Among 8 crystals of space group P-4m2, we searched for one with a band gap of 1.6 eV to within 0.1 eV. Each candidate was calculated in turn with WC as implemented in GPAW. The table below lists the volume per atom of each candidate, taken from earlier calculations.

| candidate | volume per atom (Å³) |
|---|---|
| Al2Ga3InN6 | 11.9 |
| Zn2SeS | 20.7 |
| Al3GaAs2P2 | 21.7 |
| ZnBeTe2 | 24.8 |
| MgZnS2 | 20.8 |
| GaInAs2 | 25.5 |
| Al2AsP | 21.7 |
| Hg2SeS | 27.4 |

The search is guided by a trend seen in earlier results for crystals of space group P-4m2. In these, a larger volume per atom is mostly accompanied by a smaller band gap.

The first candidate was Hg2SeS, with a band gap of 0.0 eV.

To raise the result, the next candidate needed a smaller volume per atom. Zn2SeS, with 20.7 Å³, gave 1.5 eV.

It is therefore the crystal that was looked for. The search required two runs.